# Choice of the thickness of a film with (11-20) faces for a prescribed mean nearest-neighbour distance of Al2AsP (R3m)

The target is a mean nearest-neighbour distance of 2.3290 Å ± 0.0020 Å for Al2AsP (R3m). The thickness of a film with (11-20) faces is varied and each setting is evaluated with PBEsol in VASP 6.6.1. Calculations are available only at the following settings: 3.9, 7.9, 11.8 and 15.8 Å.

An initial run at 7.9 Å gives 2.3647 Å.

This is above the target. A second run at 15.8 Å establishes the direction and gives 2.3772 Å.

The step went the wrong way. A run on the opposite side, at 3.9 Å, gives 2.3295 Å.

Result: 3.9 Å, giving 2.3295 Å (target 2.3290 Å). Total: three runs.